## Log: screening crystals of three elements by phonon-limited resistivity at 300 K

Question for this entry: which of the 13 crystals of three elements reaches a phonon-limited resistivity at 300 K of 39 μΩ cm (within 2 μΩ cm)? Each candidate gets its own PBEsol calculation in the unnamed plane-wave code.

Here is the Drude plasma energy of each candidate, as known from earlier work:

```
candidate  structure  Drude plasma energy (eV)
TaMoN           P3m1                       6.7
InAu2Pd        I-4m2                       7.2
TiTa3Ru2      P4/mmm                       3.7
ZrHfC            R3m                       4.0
TaRhRu2       P4/mmm                       7.1
Ca3SnN         Pm-3m                       3.0
In2AuPd2        P3m1                       6.4
NbRuGe         P-6m2                       5.5
LaZnSi      P6_3/mmc                       3.5
Hf2PC          P-3m1                       3.7
Hf2TiN3        P-3m1                       7.3
TiCu4Ru        F-43m                       2.5
Cu4PdSn        F-43m                       6.0
```

Previous results for crystals of three elements link a higher Drude plasma energy with a lower phonon-limited resistivity at 300 K in most cases, and I choose the next candidate with that in mind.

I started with Ca3SnN and got 55 μΩ cm. To bring the value down I chose ZrHfC, whose Drude plasma energy of 4.0 eV is higher. Its result is 22 μΩ cm. The linear estimate from the last two results is a Drude plasma energy of about 3.5 eV. The closest remaining candidate is LaZnSi, at 3.5 eV, which gives 50 μΩ cm. The result is above the target, so I picked TiTa3Ru2, with a higher Drude plasma energy of 3.7 eV. Result: 38 μΩ cm. Close enough to 39 μΩ cm. This is the one.